VASP 6.6.1 calculations with PBE guide the search. The target is a density of 4.67 g/cm³ for VCu3Se2S2 (Cmm2), within 0.01 g/cm³. We vary the biaxial strain in the (010) plane. Only a fixed set of settings is available: -2.4, -1.2, 0, +1.2 and +2.4 %.

The first run, at −1.2 %, gives 4.60 g/cm³.

Here stretching a crystal usually lowers its density. Our result is too low, so −2.4 % is the sensible next step. It yields 4.67 g/cm³.

This is close enough. We end the search here.